**Candidates among crystals that contain copper for a required formation energy**

For 12 crystals that contain copper, the formation energy is computed one by one with r2SCAN using GPAW 26.7.0, until a value of -0.49 eV/atom within 0.03 eV/atom is found. For each candidate, the mean nearest-neighbour distance from earlier calculations is given in the table below.

| candidate | mean nearest-neighbour distance (Å) |
|---|---|
| CuF (zinc blende) | 2.079 |
| Cu2HgSnTe4 (Ama2) | 2.644 |
| Cu3Ag3Sn2 (P-6m2) | 2.794 |
| Cu2O (Pn-3m) | 1.846 |
| Mg2AlCuTe4 (I-42m) | 2.666 |
| CdCu2SiSeS3 (Cm) | 2.256 |
| Al4CuRu (P4/mmm) | 2.516 |
| Cu2Ir (P-3m1) | 2.555 |
| Cu2ZnSnS4 (Aem2) | 2.300 |
| Ti3Cu5IrW (Amm2) | 2.579 |
| CuAuSn2 (P3m1) | 2.667 |
| CsCu4Se3 (P4/mmm) | 2.595 |

Among crystals that contain copper, those with a larger mean nearest-neighbour distance have mostly been found to have a higher formation energy as well. The choice is guided accordingly.

For CdCu2SiSeS3, the first candidate, a formation energy of -0.60 eV/atom is calculated. As the value lies below the target, Al4CuRu is selected, having a larger mean nearest-neighbour distance of 2.516 Å. It gives -0.32 eV/atom. A straight line through the last two results puts the target at a mean nearest-neighbour distance of about 2.358 Å. Of the candidates left, Cu2ZnSnS4 comes nearest, at 2.300 Å. It gives -0.51 eV/atom. This is the crystal that was sought, and the search ends after three runs.